The question here is at which strain along [100] under uniaxial stress the band gap of Sc4N3F3 (C2) reaches 1.80 eV, within 0.01 eV. We answer it with PBEsol calculations in VASP. The available settings are limited to -2, -1, 0, +1 and +2 %.

At +2 %, the first calculation yields 1.74 eV. The value from the first run, made at one end of the range of settings, is too low. The remaining candidates all lie on one side of it. Taking 0 % next, we get 1.85 eV. From a straight line through the previous two runs, the estimate is about +0.9 %. The next run is at +1 %, as near to it as we can get, giving 1.80 eV. This is close enough to the target, and no further runs are needed.